Using SevenNet-0 in SevenNet, we calculate the transverse speed of sound of 13 crystals of space group R3m one at a time until one reaches 1.82 km/s, within 0.05 km/s. We already know the mean atomic mass of every candidate, as the table shows.

```
candidate    mean atomic mass (u)
LiAlSe2                        48
Al2Ga5SbAs6                    70
Sc2PdPtBi2                    135
CdPbTeSe                      132
VSn3TeS7                       63
MgSnAs2                        73
Hf2TiN2                        87
GaIn6As7                       92
Ti2CoRuSb2                     83
Co3Ni3Ir                       78
Al3Ga2As5                      60
Al2Ga5As6P                     63
Ga2AsP                         61
```

Earlier results on crystals of space group R3m point to a trend: where the mean atomic mass is higher, the transverse speed of sound is mostly lower. This trend guides the choice.

We begin the search with CdPbTeSe and obtain 1.41 km/s. The result falls short, so we pick GaIn6As7, whose mean atomic mass is lower at 92 u. We obtain 1.83 km/s. The result lies within the tolerance of the target, which makes this the crystal we seek.